# Share of Si replaced by Ge required for a target density in Si (C2/m)

The question is which share of Si replaced by Ge brings the density of Si (C2/m) to 2.136 g/cm³, with a tolerance of 0.100 g/cm³. It is answered with MACE-MPA-0 calculations in MACE. No runs can be made at settings other than 0, 37.5, 62.5, 75 and 100 %.

The search begins at 100 %, which gives 4.891 g/cm³. The first run used the setting at one end of the range. Its value was too high. Only settings on one side are left, so 62.5 % is next. It gives 4.013 g/cm³.

The previous step did not go far enough, so 37.5 % is tried next, with the result 3.341 g/cm³. Moving further in the same direction to 0 % gives 2.200 g/cm³. This meets the target within the tolerance. The search ends after four runs.